Using SevenNet-0 in SevenNet, the share of Te replaced by Se was adjusted from run to run to bring the lattice parameter a of Ag2HgSiTe3O (Cm) to 9.032 Å, within 0.020 Å. The available settings are limited to 0, 33.3, 66.7 and 100 %.

Run 1 is at 100 % and gives 8.901 Å.
An undershoot at the very first run, which used the outermost setting, leaves a single direction open. Moving one step in that direction, to 66.7 %, gives 9.039 Å.
This is within the tolerance of the target, so the search ends here.